This entry records a search for the thickness of a film with (10-10) faces at which MgO (wurtzite) has an ionisation energy of 5.200 eV, to within 0.003 eV. All runs use PBE in CP2K 2026.2. Structural relaxation was carried out separately, with PBEsol, before the present calculations. Calculations could be carried out only at the following settings: 5.7, 8.6, 11.4 and 14.3 Å.

A first calculation was made at 8.6 Å. It gave 5.227 eV.

The value exceeds the target, and one run alone does not indicate the direction. A second run at 11.4 Å gave 5.200 eV.

This result falls within the accepted tolerance around the target of 5.200 eV. No further setting was tested.